**Tuning the density of CdPbSe2 (P4mm) by changing the pressure**

For CdPbSe2 (P4mm), we looked for the pressure at which the density was 7.7 g/cm³, give or take 0.1 g/cm³. We ran rev-vdW-DF2 in VASP 6.6.1 at one setting after another. We could only run calculations at 0, 1, 2 and 4 GPa, so we limited the search to these settings.

We began with a run at 0 GPa, which gave 7.2 g/cm³. At this point the value was too low. We knew that pressure raises the density, so we chose 1 GPa as the next setting, on the side that this pointed to. It gave 7.5 g/cm³.

The last two runs defined a straight line, which met the target at about 1.7 GPa. We chose 2 GPa as the nearest setting, and it gave 7.7 g/cm³. That was close enough, and the search ended here.